The aim was to find, among 9 crystals that contain silicon, one whose volume per atom is 14.385 Å³ to within 0.600 Å³, calculating candidates one after another with PBE in ABINIT. The mean atomic mass, already known for every candidate, is listed below.

```
candidate,structure,mean atomic mass (u)
Ti2SiSnO8,I-4m2,31
SrSc2Si2,P4mm,47
Ru4Si3C,R3,63
IrSi,Pnma,110
BaSi2,P6/mmm,64
ZnSiP2,P-4m2,39
SiC,P3m1,20
TiSi2,Fddd,35
HfTiSiGeO8,I-4m2,38
```

In earlier results for crystals that contain silicon, the volume per atom was mostly larger where the mean atomic mass was higher. The search uses this as a guide. The first candidate is SiC, whose volume per atom comes out as 10.679 Å³. This is too low, so we turned to a crystal with a higher mean atomic mass: Ti2SiSnO8, whose mean atomic mass is 31 u, gives 11.068 Å³. As this falls short of the target, we moved to ZnSiP2, a crystal with a higher mean atomic mass (39 u), which gives 19.326 Å³. A linear estimate from the last two results points to a mean atomic mass of about 34 u. Among those left, TiSi2 (35 u) is closest, with a result of 14.180 Å³. This lies within the tolerance around the target of 14.385 Å³, so this crystal is the one sought, found after four runs.